Which of 9 crystals of the CsCl type has a Drude plasma energy of 5.81 eV, within 0.10 eV? We answer this by calculating the Drude plasma energy of one candidate after another with PBE in FLEUR. Values of Fermi velocity for all candidates, known from earlier calculations, are collected in the table below.

| candidate | mean Fermi velocity (×10⁵ m/s) |
|---|---|
| TaMo | 7.52 |
| WMo | 6.23 |
| OsSi | 8.69 |
| AlIr | 4.36 |
| AlRu | 5.46 |
| MgAg | 12.79 |
| YZn | 3.07 |
| LuHg | 5.34 |
| LaZn | 3.91 |

Earlier results for crystals of the CsCl type link a higher Fermi velocity to a higher Drude plasma energy in most cases, and the candidates are chosen accordingly. The calculation begins with AlRu and yields 7.69 eV. This is above the target, so a crystal with a lower Fermi velocity is next: YZn, with 3.07 ×10⁵ m/s. It gives 4.15 eV. Linear estimation from the last two results points to a Fermi velocity of about 4.19 ×10⁵ m/s. We take AlIr, whose Fermi velocity of 4.36 ×10⁵ m/s is the closest available, and obtain 4.36 eV. To raise the result, we select LuHg, with a higher Fermi velocity of 5.34 ×10⁵ m/s. Its value is 5.13 eV. The results indicate that the wanted crystal should have a Fermi velocity between 5.34 ×10⁵ m/s and 5.46 ×10⁵ m/s, in line with the rule used to select candidates. None of the candidates not yet computed lies in this range. The closest value obtained was 5.13 eV, for LuHg, with 5.81 eV as the target. The search comprised four runs in total.